At what biaxial strain in the (11-20) plane does GaInN2 (P3m1) reach a strain normal to the plane of -1.999 %, within 0.200 %? Calculations with r2SCAN in VASP can answer that, as follows. Only the following settings can be run: -3, -1.5, +1.5 and +3 %.

The first calculation is at -1.5 % and yields 1.275 %. So far the result is too high, and because a crystal that is stretched in a plane usually gets thinner across it, the search moves to +1.5 %. That run gives -1.082 %. From a straight line through the two most recent results, the target should be at about +2.7 %. The run at +3 %, as close as possible to that, gives -1.986 %. That counts as a match for the target, and the search is finished after three runs.

For reference, the table below lists every run from above in the order they were run.

```
strain (%)  normal strain (%)
-1.5                    1.275
1.5                    -1.082
3                      -1.986
```